The biaxial strain in the (001) plane that gives ZnGa2Se4 (I-4) a chosen mean nearest-neighbour distance

Runs with PET-OMat-S+D3(BJ) in UPET 0.3.1 determine the biaxial strain in the (001) plane at which ZnGa2Se4 (I-4) has a mean nearest-neighbour distance of 2.4463 Å, within 0.0005 Å. Only the settings 0, +1, +2 and +3 % are available for this search.

At 0 %, the first calculation gives 2.4386 Å. So far the result is too low, and stretching a crystal usually moves its atoms apart. The next run therefore uses +1 % and yields 2.4434 Å. A straight line through the last two runs reaches the target at about +1.6 %. The nearest available setting is +2 %, and it gives 2.4461 Å. This meets the target: +2 % gives 2.4461 Å, after three runs.